**Tuning the band gap of BiSbSe3 (single layer) by varying the biaxial strain in its plane**

This section finds the biaxial strain in its plane that gives BiSbSe3 (single layer) a band gap of 0.430 eV, within 0.020 eV. All runs used LDA as implemented in SIESTA. Only 0, +1.2, +2.4 and +4.8 % are available as settings for the runs.

A first calculation at +1.2 % yields 0.554 eV.

The value is too high, and one run does not show which way to go. A run at 0 % gives 0.676 eV.

From a straight line through the last two results, the target lies at about +2.4 %. At +2.4 %, the closest setting, the value is 0.441 eV.

This meets the target within the tolerance. The search required three runs.

The table summarizes the runs described above in chronological order.

| strain (%) | band gap (eV) |
|---|---|
| 1.2 | 0.554 |
| 0 | 0.676 |
| 2.4 | 0.441 |